For a set of 12 crystals that contain germanium, the task is to find one with a maximum zone-centre phonon frequency without LO shift of 332 cm⁻¹, within 20 cm⁻¹. Candidates are calculated one by one with rev-vdW-DF2 in VASP 6.6.1. Values of mean nearest-neighbour distance from earlier calculations are collected for all candidates in the following table.

| candidate | mean nearest-neighbour distance (Å) |
|---|---|
| Ge2TeSe (P4/mmm) | 2.91 |
| GeSiC2 (P-6m2) | 1.83 |
| GeSnPCl (Pmn2_1) | 2.53 |
| La2GeCl2 (R-3m) | 2.97 |
| La2GeBr2 (R-3m) | 3.07 |
| GeSnS2 (P4/nmm) | 2.65 |
| GePbO2 (P4mm) | 2.15 |
| Ge2O3 (Cmcm) | 1.96 |
| Ga2Ge2O5 (P-3m1) | 2.13 |
| CdGeO2 (P4mm) | 2.12 |
| BaGe2 (CdI2 type) | 2.85 |
| GeBi2Sb2Te7 (P-3m1) | 3.06 |

Among crystals that contain germanium, a larger mean nearest-neighbour distance has mostly come with a lower maximum zone-centre phonon frequency without LO shift in earlier results. The search used this to decide which candidate to try. For the first candidate, La2GeBr2, the result is 183 cm⁻¹. The result is below the target, so we choose a crystal with a smaller mean nearest-neighbour distance, namely BaGe2 (2.85 Å). It gives 202 cm⁻¹. Too low, so a crystal with a smaller mean nearest-neighbour distance is tried: GeSnS2, at 2.65 Å, which gives 242 cm⁻¹. A straight line through the last two results suggests a mean nearest-neighbour distance near 2.20 Å. Of those remaining, GePbO2 (2.15 Å) is closest, and it gives 429 cm⁻¹. A straight line through the last two results puts the target at a mean nearest-neighbour distance of about 2.41 Å. Of the remaining candidates, GeSnPCl comes nearest (2.53 Å), and it gives 330 cm⁻¹. The result matches the target of 332 cm⁻¹ within the tolerance, so this crystal is the one sought.